**Tuning the mean nearest-neighbour distance of HfSn3O8 (Pmmm) by biaxial strain in the (010) plane**

At what biaxial strain in the (010) plane is the mean nearest-neighbour distance of HfSn3O8 (Pmmm) equal to 2.105 Å, within 0.002 Å? PET-OMat-S calculations in UPET 0.3.1 give the answer. The available settings are 0, +1.5, +3 and +4.5 %, and no others can be run.

Starting at +4.5 % gives 2.123 Å. The current value is too high. It is known that stretching a crystal usually moves its atoms apart. This points to +1.5 %, and the run there gives 2.104 Å. Close enough to the target. Search finished after two runs. An interpolation between the runs gives about +1.66 % for exactly 2.105 Å.